Matching a desired Young's modulus within a set of crystals that contain boron

Which of 12 crystals that contain boron has a Young's modulus of 329.4 GPa, within 20.0 GPa? To find out, we calculate the Young's modulus of one candidate after another with PBEsol in VASP. For each candidate, the volume per atom is already known from previous calculations. The values are:

```
candidate,volume per atom (Å³)
B4Sb2AsP (P3m1),15.213
VAlB (Cmcm),10.771
MoB (I4_1/amd),10.175
YZr3B8 (P6/mmm),10.473
Al2B3As2P3 (Imm2),15.642
BPC2 (P222_1),8.208
AlBPN (P3m1),11.432
YCo3B2 (P6/mmm),10.515
Al3BAs4 (R3m),20.635
BPS4 (I-4),18.503
TaV2B6 (R-3m),8.218
Ti2VB6 (R-3m),8.135
```

Among crystals that contain boron, a larger volume per atom has mostly gone together with a lower Young's modulus in earlier results. The search uses this as a guide.

For Al2B3As2P3, the first crystal calculated, the result is 185.5 GPa.

Since the value is too low, the next candidate is VAlB, with a smaller volume per atom of 10.771 Å³. Its result is 336.2 GPa.

It matches the target of 329.4 GPa within the tolerance, and the search stops after two runs.